# Target band gap of Mn2TeSe (P4/mmm): scan over strain along [001] under uniaxial stress

This search looked for the strain along [001] under uniaxial stress at which Mn2TeSe (P4/mmm) had a band gap of 0.598 eV, within 0.010 eV. All runs used PBEsol+U in VASP. The geometries came from an earlier relaxation with r2SCAN. Runs were limited to -3, -1.5, 0, +1.5 and +3 %, and the answer was sought among these settings only.

The search began with a run at 0 % and a result of 0.480 eV. This came out too low, but one run alone did not show the direction, so a second run followed at +3 %, giving 0.388 eV. From the last two runs, a linear estimate placed the target near −3.8 %. We used the closest available setting, −3 %, and obtained 0.599 eV. This met the requirement, and no further runs were made.

The table below lists all runs described above, in the order in which they were made.

```
strain (%)	band gap (eV)
0	0.480
3	0.388
-3	0.599
```